My target is a density of 5.41 g/cm³ for Sr3ZrTi2O9 (P-3m1), with a tolerance of 0.01 g/cm³. I vary the strain along [0001] under uniaxial stress and calculate each setting with LDA in VASP. Runs are possible only at -3, -1.5, 0, +1.5 and +3 %, so the answer has to come from these settings.

My first calculation was at 0 %. The result is 5.37 g/cm³.

The value so far was too low. Since stretching a crystal usually lowers its density, I moved to -3 %, on the side this points to, and obtained 5.44 g/cm³.

On a linear estimate through the last two runs, the target lies at about -1.7 %. I used -1.5 %, the nearest available, and obtained 5.41 g/cm³.

This result lies within the tolerance, and I ended the search at this point.

The runs described in this report are summarised below in the order they were made.

| strain (%) | density (g/cm³) |
|---|---|
| 0 | 5.37 |
| -3 | 5.44 |
| -1.5 | 5.41 |